Here is the question. At which pressure does the lattice parameter a of Zn4TeSe3 (P-43m) reach 5.66 Å, within 0.01 Å? We answer it with PET-OMat-S+D3(BJ) calculations in UPET 0.3.1. There are runs at 0, 2, 4 and 8 GPa. Those are the only settings we can use.

First try: 0 GPa. That gives 5.77 Å. The value came out too high. What we know is that pressure usually shortens the lattice parameters. So 2 GPa is the sensible next step. It gives 5.71 Å. Draw a straight line through the last two runs. It hits the target at about 3.7 GPa. The nearest setting we can use is 4 GPa, and it gives 5.66 Å. That is close enough to the target. The search took three runs.